### The share of Sc replaced by Lu that gives YSc3O6 (R3) a chosen band gap

This entry records a search for the share of Sc replaced by Lu at which YSc3O6 (R3) attains a band gap of 4.242 eV to within 0.030 eV, using PBEsol in VASP. Calculations for this entry are available only at 0, 33.3, 66.7 and 100 %.

The first run, at 100 %, gives 3.730 eV.

The opening run sat at the end of the available range and fell short of the target. Only one direction is left to try, so 66.7 % follows, with a result of 4.070 eV.

Since the target has not yet been reached, the search continues in the same direction to 33.3 %, where the result is 4.117 eV.

The direction is right but the distance too short. At 0 %, further along, the value comes out at 4.247 eV.

The value is close enough to the target of 4.242 eV, which ends the search after four runs.

By interpolation, a setting of about 1.3 % would give exactly 4.242 eV.